## Selecting among crystals that contain silicon by density

We screened 13 crystals that contain silicon for a density of 6.54 g/cm³, within 0.30 g/cm³, by calculating one candidate at a time with PET-MAD-S 1.6 in UPET 0.3.1. The table below gives the known mean atomic mass of each candidate.

\begin{tabular}{lrr}
\hline
candidate & structure & mean atomic mass (u) \\
\hline
Ti2MoSiC2 & P6\_3mc & 40.6 \\
Zr3HfSi4 & Pmm2 & 70.6 \\
ZrBeSi & P6\_3/mmc & 42.8 \\
Si7Ge3 & Imm2 & 41.4 \\
Si5GeN8 & R-3m & 23.2 \\
Mo2Si3Ge & Amm2 & 58.1 \\
AlAg12SiSb2 & Fmm2 & 99.6 \\
Pd4SiSn3 & R3 & 101.2 \\
ZrTiSi2 & P2\_1/m & 48.8 \\
Si3Sn & C2 & 50.7 \\
Hf4SiC3 & P6\_3/mmc & 97.3 \\
Pt6Si2Ge & P31m & 144.4 \\
TaSi3Ge3C & Cm & 61.9 \\
\hline
\end{tabular}

Among crystals that contain silicon, a higher mean atomic mass had mostly gone with a higher density in earlier results, and this was used to select the next candidate.

The calculation for Si7Ge3, the first candidate, yielded 3.29 g/cm³. The value lay below the target, and the search moved to a higher mean atomic mass. The candidate TaSi3Ge3C, with a mean atomic mass of 61.9 u, gave 5.45 g/cm³. A linear estimate based on the last two results gave a mean atomic mass of about 72.2 u. The candidate Zr3HfSi4, with 70.6 u, was closest and resulted in 6.41 g/cm³. The search among crystals ended here, as this candidate matched the target within the tolerance.